The task: among 10 crystals that contain magnesium, find one with a maximum zone-centre phonon frequency without LO shift of 295.24 cm⁻¹, within 10.00 cm⁻¹. Each candidate is calculated in turn with SevenNet-0 in SevenNet.

Below is the bulk modulus of each candidate, taken from earlier calculations.

| candidate | structure | bulk modulus (GPa) |
|---|---|---|
| Mg2Zn3Cd2O7 | R3m | 110 |
| Mg5Cd2O7 | I4/mmm | 154 |
| MgTiB2O6 | R-3 | 127 |
| Mg4Te2SeS | C2/m | 56 |
| MgZn5Te6 | R3 | 41 |
| MgCu3O4 | Cm | 116 |
| Mg4Zn3O7 | R-3m | 152 |
| Mg5Cd3S8 | P-4 | 54 |
| MgCoAu | Amm2 | 91 |
| MgCd2CoO4 | P3m1 | 97 |

Earlier results for crystals that contain magnesium show a trend. Those with a higher bulk modulus mostly have a higher maximum zone-centre phonon frequency without LO shift. This guides the choice. The search begins with Mg2Zn3Cd2O7. It gives 575.26 cm⁻¹. Above target, so the search turns to a lower bulk modulus. Mg4Te2SeS has 56 GPa and gives 252.75 cm⁻¹. Below target, so the search turns to a higher bulk modulus. MgCoAu has 91 GPa and gives 296.60 cm⁻¹. With 296.60 cm⁻¹, MgCoAu meets the target. In total, three runs were made.